The pressure is sought at which Ta2Nb3N5 (R-3m) has a lattice parameter c of 38.54 Å (tolerance 0.06 Å). Runs are done with PET-OMat-S in UPET 0.3.1. No settings other than 0, 5, 10 and 20 GPa can be run.

Run 1 at 5 GPa: 38.19 Å.

The result so far is too low, and pressure usually shortens the lattice parameters. On that basis the search continues with 0 GPa, which returns 38.51 Å. This agrees with the target within tolerance, which ends the search.